Target: a longitudinal speed of sound of 5.52 km/s, within 0.10 km/s. The candidates are 8 crystals that contain phosphorus. We run MACE-MPA-0+D3(BJ) calculations in MACE, one crystal after another. For all candidates, the mean atomic mass is known in advance:

| candidate | structure | mean atomic mass (u) |
|---|---|---|
| Al4SbAsP2 | P-42m | 45.8 |
| AlGaP2Se8 | C2 | 65.9 |
| Ga4InP5 | R3m | 54.9 |
| Al6GaP7 | Cm | 32.0 |
| BaSrP4O12 | P2/m | 30.0 |
| Al3PN2 | Imm2 | 23.3 |
| Ga6SbAs2P3 | Cm | 65.2 |
| AlIn2AsP2 | P3m1 | 65.6 |

We pick candidates using earlier results for crystals that contain phosphorus. In that group, a higher mean atomic mass mostly means a lower longitudinal speed of sound. The first candidate is AlIn2AsP2. Its longitudinal speed of sound comes out as 5.08 km/s. The result is below the target. The next candidate should have a lower mean atomic mass. We take Ga6SbAs2P3, whose mean atomic mass is 65.2 u, and get 5.14 km/s. Since the value is too low, we look for a lower mean atomic mass. Ga4InP5 has 54.9 u. It gives 5.53 km/s. Ga4InP5 meets the target with 5.53 km/s. The search took three runs.